The in-plane stress of GaS (R-3m) depends on the biaxial strain in the (10-10) plane. We look for the setting that gives -0.70 GPa, within 0.20 GPa. Each run uses rev-vdW-DF2 in VASP 6.6.1. The runs exist for -2, -1, +1 and +2 %, and for no other settings.

We start at -2 %. The result is -1.72 GPa. Our current result is too low. Because more stretching needs more tensile stress, we choose -1 % next. That run gives -0.81 GPa. This is close enough. We end the search here.